## Selection of a crystal by change in volume per atom from sulfur-doped crystals

We sought, among 14 sulfur-doped crystals, a crystal with a change in volume per atom of -1.022 % to within 0.200 %. Candidates were calculated one after another with MACE-MPA-0 using MACE. Earlier calculations provide the distance to the site's neighbours for all candidates, as summarised below.

```
candidate    crystal structure                                                             defect  mean distance to neighbours (Å)
Al4Ga4As5P3                 Pm                                          S-doped, cell of 32 atoms                             2.50
AlIn2AsP2                I-4m2                                          S-doped, cell of 30 atoms                             2.64
Ga2AsP                   P-4m2                                          S-doped, cell of 32 atoms                             2.50
LaCl3                   P6_3/m                                          S-doped, cell of 24 atoms                             3.29
Mg3ZnO4                  Pm-3m                                          S-doped, cell of 32 atoms                             2.33
GaInO3                P6_3/mmc                                          S-doped, cell of 30 atoms                             2.40
RbSn2AsBr2               P-6m2                                          S-doped, cell of 24 atoms                             3.23
Y4MgZnSe8                F-43m                                          S-doped, cell of 28 atoms                             2.70
BaSrCl2F2                 Imma                                          S-doped, cell of 24 atoms                             3.22
Al5AsP4                    R3m                                          S-doped, cell of 30 atoms                             2.47
ZrTaCN                  P4/mmm                                          S-doped, cell of 32 atoms                             2.42
K2Mg2SbAs                 C2/c                                          S-doped, cell of 24 atoms                             2.69
SiO2                        P1                                          S-doped, cell of 60 atoms                             2.12
MgCdPI                    P3m1  S-doped, −1% biaxial strain in the (0001) plane, cell of 36 atoms                             2.59
```

Earlier results for sulfur-doped crystals show that those with a larger distance to the site's neighbours mostly have a smaller change in volume per atom. This trend was used to guide the choice among the candidates. The first candidate, S-doped SiO2, gives a change in volume per atom of 1.001 %. The value lies above the target. The next candidate, S-doped Ga2AsP, has a larger distance to the site's neighbours of 2.50 Å and gives 0.133 %. With the value above the target, the search moved to S-doped Y4MgZnSe8, a crystal with a larger distance to the site's neighbours (2.70 Å), which gives -0.878 %. With the tolerance met, this crystal is identified as the one sought.